PBEsol calculations in VASP are run one candidate at a time to find which of 16 films with (110) faces that contain oxygen has an electron affinity of 5.491 eV, within 0.200 eV. All calculations start from structures relaxed with PBE.

From earlier calculations, the band gap is known for every candidate:

```
candidate          crystal structure                    film  band gap (eV)
NbNO(110)                     I4_1md                   8.4 Å           1.71
GeSnO4(110)                   I4_1md                   9.4 Å           1.50
SiO2(110)                     C222_1                   4.4 Å           5.34
Mg2As2O7(110)                   C2/m                  15.5 Å           3.18
Na5La3Lu2O10(110)                  –  8 Å, Lu at the surface           2.10
ZnBeO2(110)                    I-42d                   9.1 Å           2.60
Cd2As2O7(110)                   C2/m                  11.1 Å           1.74
HfSiO4(110)                    F-43m                  11.7 Å           0.85
AlHO2(110)                      Pnma                   6.9 Å           3.11
Pb2ClOF(110)                    Cmme                  10.6 Å           2.64
NaLaO2(110)                        –  8 Å, La at the surface           1.77
SiGeO4(110)                   C222_1                  15.2 Å           3.86
MgZn2O3(110)                  Cmc2_1                   9.7 Å           1.79
BiVO4(110)                  I4_1/amd                  10.5 Å           2.48
NbBO4(110)                  I4_1/amd                   4.4 Å           2.38
SnSiO4(110)                 I4_1/amd                   9.3 Å           1.69
```

The choice is guided by earlier results for films with (110) faces that contain oxygen: those with a larger band gap mostly have a smaller electron affinity. The first candidate is GeSnO4(110), with an electron affinity of 6.514 eV. NbBO4(110) follows, as its band gap of 2.38 eV is larger and the last result was too high. The result is 5.457 eV. This is within the tolerance of the target, so this crystal is the one sought.